**Screening crystals that contain palladium by density**

Among 13 crystals that contain palladium, one with a density of 13.8 g/cm³ is sought, within 0.3 g/cm³. The density comes from LDA runs in SIESTA 5.4.2, one candidate after the other. For every candidate the mean atomic mass is known in advance:

| candidate | structure | mean atomic mass (u) |
|---|---|---|
| Pd8SiGe3 | Pmm2 | 91.44 |
| Al2Pd | antifluorite | 53.46 |
| Ag3Au2Pd3 | P4mm | 129.60 |
| PdRh2 | Immm | 104.08 |
| Ti2PdPtSiGe | Pmm2 | 82.99 |
| PdSi2 | fluorite | 54.20 |
| PdTe2 | Pa-3 | 120.54 |
| Zn3Pd | P-6m2 | 75.64 |
| Cu2Pd | I4/mmm | 77.84 |
| TaNbPdS6 | Cm | 63.63 |
| TiPdSiGe | Pmn2_1 | 63.75 |
| Li2AlPd | F-43m | 36.82 |
| Ag3Pd | Cu3Au type | 107.51 |

For crystals that contain palladium, earlier results link a higher mean atomic mass to a higher density in most cases, which helps pick the next candidate.

For PdSi2, the first candidate, the density comes out as 5.7 g/cm³. Too low. Next comes Ag3Au2Pd3, with a higher mean atomic mass of 129.60 u. Result: 14.0 g/cm³. This crystal meets the target of 13.8 g/cm³, and the search ends after two runs.